At which strain along [001] under uniaxial stress does the volume per atom of TiAlIrRu (P4mm) come to 13.937 Å³, within 0.020 Å³? We answered this with PET-MAD-S 1.6 calculations in UPET 0.3.1. Only -1.5, 0, +1.5 and +3 % are available as settings for the runs.

The run at 0 % gives 14.071 Å³. The current result is too high. Because stretching a crystal usually gives it more volume, the search moved to -1.5 %, which gave 13.949 Å³. The target was 13.937 Å³, and this result is within the tolerance. The search ended after two runs.